# Finding a crystal with a given minimum optical phonon frequency among crystals of the Cu3Au type

Which of 11 crystals of the Cu3Au type has a minimum optical phonon frequency of 169 cm⁻¹, within 4 cm⁻¹? I calculate the minimum optical phonon frequency with HSE06 in the unnamed plane-wave code, one candidate at a time. I list below the known volume per atom of the candidates, as obtained in earlier calculations.

\begin{tabular}{lr}
\hline
candidate & volume per atom (Å³) \\
\hline
TiNi3 & 11.33 \\
Ni3Ge & 10.99 \\
TiIr3 & 14.10 \\
PtRu3 & 13.64 \\
CoAg3 & 16.65 \\
NbRh3 & 14.21 \\
VAu3 & 17.49 \\
TiAl3 & 15.49 \\
AgPt3 & 15.52 \\
CoCu3 & 12.21 \\
FeNi3 & 11.26 \\
\hline
\end{tabular}

The choice follows what earlier results show for crystals of the Cu3Au type, namely that the minimum optical phonon frequency tends to fall as the volume per atom rises.

My first run is for TiNi3, and the result is 186 cm⁻¹. That is too high, so I take a crystal with a larger volume per atom next: CoCu3, whose volume per atom is 12.21 Å³. It gives 168 cm⁻¹. This crystal meets the target, and I end the search.